The aim here is to find at which biaxial strain in the (0001) plane the strain normal to the plane of Ga3In3WO12 (R3) comes to -0.7 %, within 0.2 %. I answer this with r2SCAN+rVV10 calculations in VASP. Calculations can be carried out only at the following settings: -2, -1, +1 and +2 %.

I started the search at +2 %, which gave -1.5 %.

It is known that a crystal that is stretched in a plane usually gets thinner across it. As my value so far was too low, I moved to +1 %, where the calculation gave -0.8 %. The result agrees with the target within the tolerance, and the search was complete after two runs.